Which of 10 crystals of four elements has a maximum zone-centre phonon frequency without LO shift of 795 cm⁻¹, within 20 cm⁻¹? I calculated the maximum zone-centre phonon frequency without LO shift with HSE06 in the unnamed code, one candidate at a time. Earlier calculations give the volume per atom of all candidates, as listed below.

| candidate | structure | volume per atom (Å³) |
|---|---|---|
| Ba2LaTaO6 | Fm-3m | 16.356 |
| AlGaCu2S4 | I-4 | 18.812 |
| Ba2TaAlO6 | Fm-3m | 12.592 |
| Al4Co2AgRu | I4/mmm | 12.744 |
| Sr2ScRuO6 | Fm-3m | 12.629 |
| Ba2ScRuO6 | Fm-3m | 13.342 |
| Sc2TaNbO8 | P2 | 11.591 |
| La2TiInO6 | R-3 | 13.179 |
| Hf4PdPt3Ge4 | P-43m | 19.154 |
| Ca2ScRuO6 | Fm-3m | 12.189 |

I relied on a trend seen in earlier results for crystals of four elements: where the volume per atom is larger, the maximum zone-centre phonon frequency without LO shift mostly falls.

I started with AlGaCu2S4, which gives 438 cm⁻¹.

That is too low, so I turned next to a crystal with a smaller volume per atom: Ba2ScRuO6, whose volume per atom is 13.342 Å³. It gives 781 cm⁻¹.

This crystal meets the target of 795 cm⁻¹, and I ended the search here.